## Finding the strain along [001] under uniaxial stress that gives B4AsP3 (I-42m) a wanted mean nearest-neighbour distance

Question: at what strain along [001] under uniaxial stress is the mean nearest-neighbour distance of B4AsP3 (I-42m) equal to 1.958 Å, within 0.001 Å? Method: PBEsol calculations with VASP. Only the settings -3, -2, -1 and 0 % are available for runs.

Start with 0 %: the result is 1.969 Å. The value is too high. Since stretching a crystal usually moves its atoms apart, the next setting to try is -1 %, which gives 1.965 Å. From the last two runs, a linear estimate puts the target at about -2.8 %. At -3 %, the nearest available setting, the result is 1.957 Å. That is close enough to 1.958 Å, so we stop.